Let us find, among 10 crystals of two elements, one whose density is 12.9 g/cm³ within 0.4 g/cm³. We calculate the candidates one by one with PBEsol+D3(BJ) in GPAW.

We already know the mean atomic mass of every candidate, as listed below.

```json
[
  {"candidate": "Ti3Al (Fm-3m)", "mean atomic mass (u)": 43},
  {"candidate": "PbO2 (rutile)", "mean atomic mass (u)": 80},
  {"candidate": "LiH (rock salt)", "mean atomic mass (u)": 4},
  {"candidate": "TiAu (P4/nmm)", "mean atomic mass (u)": 122},
  {"candidate": "WB2 (P6/mmm)", "mean atomic mass (u)": 68},
  {"candidate": "MgO2 (R-3m)", "mean atomic mass (u)": 19},
  {"candidate": "TiAl3 (Cu3Au type)", "mean atomic mass (u)": 32},
  {"candidate": "SiC (wurtzite)", "mean atomic mass (u)": 20},
  {"candidate": "AlPt (CsCl type)", "mean atomic mass (u)": 111},
  {"candidate": "CrB2 (P6/mmm)", "mean atomic mass (u)": 25}
]
```

This trend holds for crystals of two elements in earlier results: a higher mean atomic mass mostly comes with a higher density. It helps us decide which candidate to try. Our first calculation is for PbO2, and it gives a density of 9.6 g/cm³. This is too low, so a crystal with a higher mean atomic mass is chosen next: AlPt, with a mean atomic mass of 111 u. It gives 13.2 g/cm³. The result is close enough, so the search can stop here with this crystal.